## Tuning the strain along [001] under uniaxial stress to reach a chosen volume per atom for BaZrO3 (cubic perovskite)

Task: find the strain along [001] under uniaxial stress that gave BaZrO3 (cubic perovskite) a volume per atom of 14.92 Å³, to within 0.01 Å³. The calculations were done with r2SCAN in GPAW. Only 0, +0.75, +1.5 and +2.25 % were open to calculation, so the answer had to be chosen from among these values.

The first run, at 0 %, gave 14.85 Å³. At this stage the value was too low. It is known that stretching a crystal usually gives it more volume. The search therefore continued with +1.5 %, and the result was 14.98 Å³. The linear estimate from the last two runs was about +0.81 %. The closest setting available was +0.75 %, and it gave 14.92 Å³. This fell within the tolerance, so the search was complete after three runs.